The question here is which pressure brings the lattice parameter a of AlGa2InO6 (R3) to 5.0683 Å, within 0.0020 Å. I ran PBEsol in VASP to find it. The available runs cover 0, 2, 4 and 6 GPa and nothing in between.

My first calculation is at 6 GPa. It gives 5.0295 Å. With the value too low, I used what is known from physics: pressure usually shortens the lattice parameters. That pointed me to 4 GPa, and the run gave 5.0421 Å. A straight line through the last two runs reaches the target at about -0.2 GPa. The nearest setting available is 0 GPa, which gives 5.0691 Å. This result meets the target within the tolerance, and three runs were enough.